Finding a crystal with a chosen bulk modulus among crystals of two elements

Goal: a bulk modulus of 189.3 GPa, within 9.0 GPa, among 13 crystals of two elements. Method: PBEsol in VASP 6.6.1, applied to one candidate after another.

The volume per atom of every candidate is known from earlier calculations. Here they are.

```
candidate            volume per atom (Å³)
Au2O (Pn-3m)                        17.16
Cu2Au (cubic Laves)                 13.23
Pd5Mo (P-62m)                       14.52
ZrNi (Cmcm)                         16.16
GdPt3 (Cu3Au type)                  16.98
Ag3Ir (Cu3Au type)                  15.84
TmMg3 (Cu3Au type)                  25.34
ScS (rock salt)                     17.11
Ca3Al (Fm-3m)                       30.06
MnPt3 (Cu3Au type)                  14.51
InF3 (R-3c)                         15.01
FeW3 (Fm-3m)                        14.61
CaIr2 (cubic Laves)                 17.52
```

For crystals of two elements, volume per atom and bulk modulus tend to move in opposite directions. A larger volume per atom mostly means a lower bulk modulus. This trend steers the search. The first candidate is Ca3Al. Its bulk modulus comes out as 28.1 GPa. Below the target, so we move to a smaller volume per atom. CaIr2 (17.52 Å³) yields 186.4 GPa. This is the crystal we were looking for. Its result matches the target, 189.3 GPa.